We search among 8 crystals with the fluorite structure for one with a linear thermal expansion coefficient at 300 K of 10 ×10⁻⁶/K within 1 ×10⁻⁶/K, computing one candidate at a time with LDA in Quantum ESPRESSO 7.5. We take the shear modulus of each candidate from earlier calculations and collect it in the table below.

```
candidate	shear modulus (GPa)
CaCl2	17
VH2	100
BaCl2	14
CoSi2	77
CaH2	34
HgF2	19
LaH2	33
SrCl2	17
```

Among crystals with the fluorite structure, a higher shear modulus has mostly gone together with a smaller linear thermal expansion coefficient at 300 K in earlier results, and the search makes use of this. The search opens with CaCl2. Its linear thermal expansion coefficient at 300 K is 22 ×10⁻⁶/K. To lower the result, we pick CoSi2, whose shear modulus is higher at 77 GPa. The calculation gives 8 ×10⁻⁶/K. This is too low, so we take a crystal with a lower shear modulus next: CaH2, whose shear modulus is 34 GPa. It gives 11 ×10⁻⁶/K. With its value inside the tolerance around the target of 10 ×10⁻⁶/K, this crystal completes the search after three runs.